Adjusting pressure to reach a set lattice parameter b in AuBiH4 (Cmmm)

At which pressure would the lattice parameter b of AuBiH4 (Cmmm) come to 6.752 Å, within 0.030 Å? This was determined by PBE+D3(BJ) calculations in VASP. Runs were possible only at the following settings: 0, 3, 4.5 and 6 GPa.

The search began at 0 GPa, which gave 7.313 Å. The current value was too high, and pressure usually shortens the lattice parameters. Accordingly, 4.5 GPa was chosen as the next setting. Its run gave 6.763 Å. With the result within the tolerance around the target of 6.752 Å, the search was complete after two runs.